A sequence of runs with PBE in CP2K 2026.2 is carried out to identify the biaxial strain in the (001) plane at which the density of Si7Ge (P-43m) equals 2.71 g/cm³ within 0.01 g/cm³. The settings considered here are restricted to -2.25, -1.5, -0.75 and 0 %.

A first calculation at 0 % gives 2.69 g/cm³. It is known that stretching a crystal usually lowers its density. With the current value too low, the calculation was therefore repeated at -0.75 %, which yielded 2.71 g/cm³. This lies within the tolerance, and the search was concluded after two runs.